# Finding the biaxial strain in the (0001) plane that gives WSeS (P-6m2) a chosen band gap

At which biaxial strain in the (0001) plane does WSeS (P-6m2) reach a band gap of 0.634 eV, within 0.020 eV? We determine this by r2SCAN+D3(BJ) calculations with VASP 6.6.1. In this protocol, the allowed settings are fixed to -1, -0.5, 0, +0.5 and +1 %. Intermediate settings cannot be run.

We begin with 0 %, which yields 0.843 eV.

The result lies above the target. Since one run gives no direction, we probe at +0.5 % and get 0.733 eV.

A straight line through the two latest points gives about +0.95 %. We run the nearest available setting, +1 %, and get 0.627 eV.

The result is within the tolerance, which completes the search. In total we made three runs.